Which of 10 crystals of space group P3m1 that contain sulfur has a maximum zone-centre phonon frequency without LO shift of 310.1 cm⁻¹, within 4.0 cm⁻¹? We calculate the maximum zone-centre phonon frequency without LO shift for one candidate at a time, with MACE-MPA-0 in MACE 0.3.16.

The table shows the bulk modulus for each candidate. These values come from earlier calculations.

\begin{tabular}{lr}
\hline
candidate & bulk modulus (GPa) \\
\hline
Zn2Hg2SeS3 & 53.54 \\
Zn4Te2SeS & 48.31 \\
Hg4Te2SeS & 37.98 \\
Cd3HgTe2S2 & 38.82 \\
Cd4Te2SeS & 37.79 \\
Zn5BeTeS5 & 67.00 \\
GaCuS2 & 67.10 \\
Zn3HgTe2S2 & 40.90 \\
Cd2Hg2SeS3 & 45.93 \\
MgCdSeS & 46.42 \\
\hline
\end{tabular}

For crystals of space group P3m1 that contain sulfur, earlier results link bulk modulus and maximum zone-centre phonon frequency without LO shift. Where the bulk modulus is higher, the maximum zone-centre phonon frequency without LO shift is mostly higher too. This helps us pick candidates. The first candidate is Hg4Te2SeS. Its maximum zone-centre phonon frequency without LO shift comes out as 219.5 cm⁻¹. Too low. We need a higher bulk modulus, so we take Zn2Hg2SeS3 (53.54 GPa). It gives 293.4 cm⁻¹. This lies below the target. So we move to a higher bulk modulus. Zn5BeTeS5 has 67.00 GPa and gives 491.4 cm⁻¹. After three runs, the search stops. The results and the search rule point to a bulk modulus between 53.54 GPa and 67.00 GPa. None of the remaining candidates lies there. The nearest value came from Zn2Hg2SeS3: 293.4 cm⁻¹.